The task is to find a crystal with a density of 4.0 g/cm³, within 0.2 g/cm³. There are 15 crystals that contain silicon to choose from. We calculate them one by one with PET-OMat-S in UPET 0.3.1. For each candidate we already know the mean atomic mass:

| candidate | structure | mean atomic mass (u) |
|---|---|---|
| HfTi7Si7Ge | Pm | 49 |
| CaNi2Si | P6_3/mmc | 46 |
| Ni3PdIr4Si5Ge3 | Pm | 88 |
| TiSiSnC | Pmm2 | 52 |
| Si3Ge2Sn | Cm | 58 |
| VSiGe | Fdd2 | 51 |
| Ba2Pd4Si3P | P4mm | 82 |
| NiPtSiGe | Pmc2_1 | 89 |
| Ba2EuSi6 | P-3m1 | 66 |
| Ru2Si | Pnma | 77 |
| MgAu2SiS4 | Pmn2_1 | 72 |
| WSiO5 | I4mm | 42 |
| ZrHfNb2Si4 | Pmmm | 71 |
| IrMoSi | half-Heusler | 105 |
| Si7Ge | Cm | 34 |

For crystals that contain silicon, earlier results link mean atomic mass and density. Where the mean atomic mass is higher, the density is mostly higher too. This helps us pick candidates. The search begins with MgAu2SiS4, which gives 5.1 g/cm³. This lies above the target. So we move to a lower mean atomic mass. Ba2EuSi6 has 66 u and gives 4.6 g/cm³. A linear estimate through the two most recent results gives a mean atomic mass of about 59 u. Of the candidates still available, Si3Ge2Sn lies nearest at 58 u, and its result is 4.1 g/cm³. So this is the crystal we were looking for.